The task is to find the biaxial strain in the (010) plane giving Si2GeO6 (C2) a density of 2.971 g/cm³, to within 0.006 g/cm³. Runs are done with rigid-ion Morse in LAMMPS 22 Jul 2025. Runs are possible only at 0, +0.5, +1 and +1.5 %.

The first result, at +0.5 %, is 2.990 g/cm³. The value so far is too high. Since stretching a crystal usually lowers its density, the next run used +1 %, which gave 2.960 g/cm³. No setting meets the target. +0.5 % and +1 % are neighbours and bracket 2.971 g/cm³, yet both miss the tolerance. Closest: +1 %, at 2.960 g/cm³. Linear interpolation places the target near +0.82 %.